# Finding the biaxial strain in the (0001) plane that gives CaZnCdSb2 (P3m1) a chosen volume per atom

For CaZnCdSb2 (P3m1), we search for the biaxial strain in the (0001) plane that brings the volume per atom to 26.927 Å³, allowing a deviation of 0.060 Å³. All runs use PBEsol in GPAW. Only the following settings are available for runs: -2, -1, 0, +1 and +2 %.

At 0 %, the starting point, the result is 26.337 Å³. At this stage the value is too low. Physics helps with the next step: stretching a crystal usually gives it more volume. We therefore choose +2 %, which gives 26.963 Å³. We have reached the target of 26.927 Å³ within the tolerance, which ends the search.